Target: an effective electron mass of 0.75 mₑ, within 0.05 mₑ, among 8 crystals of space group Cmcm that contain oxygen. Each candidate is calculated in turn with mBJ in VASP. Structural relaxation preceded these calculations and was done with r2SCAN. Each candidate's band gap, as obtained in earlier calculations, is given in the table.

| candidate | band gap (eV) |
|---|---|
| WO3 | 2.5 |
| Ca3Sn2O7 | 4.0 |
| BaSrZr2O6 | 4.4 |
| TaSbO5 | 2.7 |
| CaSO4 | 8.3 |
| CaZrO3 | 4.6 |
| MnSO4 | 4.0 |
| Sn2Pb3O7 | 3.0 |

In crystals of space group Cmcm that contain oxygen, earlier results link a larger band gap mostly to a larger effective electron mass. This trend guides which candidate comes next.

CaSO4 comes first and gives 2.60 mₑ. Too high, so we move to a smaller band gap: Ca3Sn2O7, with 4.0 eV, gives 0.58 mₑ. A straight line through the last two results puts the target at a band gap of about 4.4 eV. Of those left, BaSrZr2O6 comes nearest (4.4 eV) and gives 0.69 mₑ. A straight line through the last two points meets the target at a band gap of about 4.6 eV, so CaZrO3 (4.6 eV) is next. It gives 0.77 mₑ. With the target of 0.75 mₑ met within tolerance, this crystal ends the search. In total, four runs were made.